Our goal here is a mean nearest-neighbour distance of 2.000 Å for ScTaO4 (P2_1), within 0.001 Å. We vary the biaxial strain in the (100) plane and calculate each setting with LDA in SIESTA 5.4.2. The runs are limited to 0, +1.5, +3 and +4.5 %, and nothing in between.

Our first try is at 0 %, and it comes out at 1.997 Å.

Right now we are too low. Here the physics helps: stretching a crystal usually moves its atoms apart. That points us to +1.5 %, which gives 2.004 Å. Here the search runs out of settings. 2.000 Å sits between what 0 % and +1.5 % give, and those two are neighbours, but each falls outside the tolerance. The best we have is 0 % at 1.997 Å. A straight line between their results crosses 2.000 Å near +0.6 %.